Question: which of these 10 crystals that contain cadmium reaches a transverse speed of sound of 2.1 km/s, within 0.1 km/s? We answer it with LDA in CP2K, one candidate per run.

We already know the volume per atom of every candidate from earlier calculations:

<table>
<tr><th>candidate</th><th>volume per atom (Å³)</th></tr>
<tr><td>MgZn2Cd3Te6 (P31m)</td><td>31.34</td></tr>
<tr><td>ZnCdTeSe (P3m1)</td><td>27.42</td></tr>
<tr><td>CdO (rock salt)</td><td>12.72</td></tr>
<tr><td>Cd2Hg2SeS3 (P3m1)</td><td>25.40</td></tr>
<tr><td>Cd3HgTe4 (P-43m)</td><td>33.64</td></tr>
<tr><td>CdS (wurtzite)</td><td>24.43</td></tr>
<tr><td>ZnCdSeS (Pmm2)</td><td>22.92</td></tr>
<tr><td>CdS (zinc blende)</td><td>24.41</td></tr>
<tr><td>Cd2TeS (P-4m2)</td><td>28.70</td></tr>
<tr><td>Cd2HgS3 (P3m1)</td><td>24.52</td></tr>
</table>

For crystals that contain cadmium, earlier results show that a larger volume per atom mostly goes with a lower transverse speed of sound. We use this to pick the next candidate.

1. For Cd3HgTe4, the first candidate, the transverse speed of sound is 1.5 km/s.
2. This falls short. We try CdS (zinc blende), with a smaller volume per atom of 24.41 Å³. It gives 1.9 km/s.
3. This is too low. So we pick a crystal with a smaller volume per atom: ZnCdSeS, with 22.92 Å³. It gives 2.1 km/s.

This is the crystal we were looking for.